### Ca2RuO4 (Cmce): volume per atom as controlled by strain along [010] under uniaxial stress

Target: a volume per atom of 12.218 Å³ ± 0.005 Å³ for Ca2RuO4 (Cmce). The setting varied is strain along [010] under uniaxial stress, and each run is a PBEsol calculation in VASP 6.6.1. The available settings are limited to -1.5, -0.75, 0, +0.75 and +1.5 %.

Run 1 is at +1.5 % and gives 12.243 Å³. The current value is too high, and stretching a crystal usually gives it more volume. The search therefore continued with 0 %, which produced 12.192 Å³. Drawing a straight line through the last two results puts the target near +0.76 %. At +0.75 %, the nearest setting available, the value is 12.217 Å³. The result falls within the tolerance, which completes the search.